## A target band gap among crystals of space group P2/c

The question is which of 11 crystals of space group P2/c has a band gap of 3.54 eV, to within 0.20 eV. Candidates are calculated one after the other with PBE in Quantum ESPRESSO 7.5.

Previous calculations have determined the volume per atom of all candidates. The table gives these results.

```
candidate	volume per atom (Å³)
SrMgZnN2	14.19
Cd2SO4	17.82
ZrTiO4	13.12
ZnWO4	11.40
SiSn	22.08
TaAlO4	10.35
LaTaO4	14.00
PdSn2Pb2	26.83
LuNbO4	11.84
ScTaO4	11.92
YTaO4	12.58
```

Earlier work on crystals of space group P2/c links the volume per atom to the band gap inversely. Where the volume per atom is larger, the band gap mostly falls. This guides the selection.

1. The calculation begins with PdSn2Pb2 and yields 0.00 eV.
2. The result is below the target. Moving to a smaller volume per atom leads to SrMgZnN2, whose volume per atom is 14.19 Å³. The calculation gives 1.09 eV.
3. The value falls short of the target, so the search moves to a smaller volume per atom. The next candidate, TaAlO4, has 10.35 Å³. It yields 3.65 eV.

The target is met by TaAlO4, with 3.65 eV. Altogether three runs were needed.